Sought: the share of Ti replaced by Al at which Ti2O3 (R-3c) has a volume per atom of 9.791 Å³, within 0.090 Å³. Calculations with PBE in GPAW 26.7.0. Of all settings, only 0, 25, 50, 75 and 100 % can be used for runs.

Starting at 100 %, the result is 8.837 Å³. Since the first run, at an extreme setting, fell short, the remaining candidates all lie on one side. 75 % gives 9.366 Å³. By a straight line through the last two runs, the target lies at about 55 %. Run at 50 %, the nearest available: 9.800 Å³. That matches 9.791 Å³ within tolerance, and the search stops here, after three runs.